Here is a search problem. Which of these 14 crystals that contain phosphorus has a minimum direct gap of 0.76 eV to within 0.07 eV? We answer it with GPAW 26.7.0 at the LDA level, one candidate after another. All crystal structures were first relaxed with PBE, and the calculations were then done on those structures. We already know the mean atomic mass of every candidate, as listed below.

\begin{tabular}{lrr}
\hline
candidate & structure & mean atomic mass (u) \\
\hline
Al3InAsP3 & Pmm2 & 45.45 \\
Al5GaSbP5 & Cm & 40.11 \\
Al3Ga3AsP5 & P1 & 43.33 \\
AlGa2TlP4 & Pm & 61.84 \\
AlP & wurtzite & 28.98 \\
AlGa5As5P & Pm & 65.10 \\
Ca2PF & R-3m & 32.53 \\
Ca6AsPCl6 & P4/mmm & 39.93 \\
Ga6AsP5 & Pmm2 & 54.01 \\
Li2TaPO6 & R-3 & 32.18 \\
Ga2AsP & Cm & 61.34 \\
AlIn3AsP3 & R3m & 67.41 \\
Al4Sb2AsP & Pm & 57.17 \\
Al5P4N & Imm2 & 27.28 \\
\hline
\end{tabular}

This trend holds for crystals that contain phosphorus in earlier results: a higher mean atomic mass mostly comes with a smaller minimum direct gap. It helps us decide which candidate to try. Starting with Ca2PF, we get 0.91 eV. That's above the target. Next is Ca6AsPCl6, whose mean atomic mass is higher at 39.93 u, and it gives 1.67 eV. Contrary to what we expected, Ca6AsPCl6 is further from the target. Clearly, more than the mean atomic mass matters. Since the result exceeds the target, the next candidate has a higher mean atomic mass. This is Al4Sb2AsP (57.17 u), which gives 0.76 eV. That matches the target of 0.76 eV, so the search ends with this crystal.